The target is an effective hole mass of 1.446 mₑ, within 0.100 mₑ. The candidates are 11 crystals that contain silicon. One candidate at a time is calculated with PBE in GPAW. The crystal structures had been relaxed beforehand with PBEsol. The table below lists one value per candidate. That value is the band gap, taken from earlier calculations.

| candidate | structure | band gap (eV) |
|---|---|---|
| TiSi4C5 | P3m1 | 1.077 |
| Si2GeSnO8 | Pm | 2.373 |
| ZrHfSiGeO8 | I-4m2 | 4.790 |
| Si4GeSn | P-1 | 0.469 |
| SiGeSnCO8 | Imm2 | 2.122 |
| TiSi3O8 | Immm | 1.832 |
| Hf2TiSiO8 | Imm2 | 2.333 |
| HfZn2SiO6 | R3 | 3.544 |
| Si14GeSn | P-42m | 0.310 |
| HfSi3C4 | P3m1 | 0.936 |
| Si3SnC4 | Amm2 | 0.854 |

For crystals that contain silicon, the band gap and the effective hole mass tend to rise together. A larger band gap usually means a larger effective hole mass. The search uses this pattern.

First, HfZn2SiO6 is calculated. It gives 2.940 mₑ. This is above the target. The next candidate should have a smaller band gap. The choice is SiGeSnCO8 (2.122 eV), which gives 2.868 mₑ. The target is lower. Hence Si14GeSn is tried, whose band gap is smaller at 0.310 eV. Its value is 0.214 mₑ. If the last two results are joined by a straight line, the target corresponds to a band gap of roughly 1.151 eV. Among those not yet calculated, TiSi4C5 (1.077 eV) is nearest, and the result is 0.747 mₑ. The target is higher. Hence TiSi3O8 is tried, whose band gap is larger at 1.832 eV. Its value is 1.475 mₑ. This is the crystal sought. The search stops after five runs.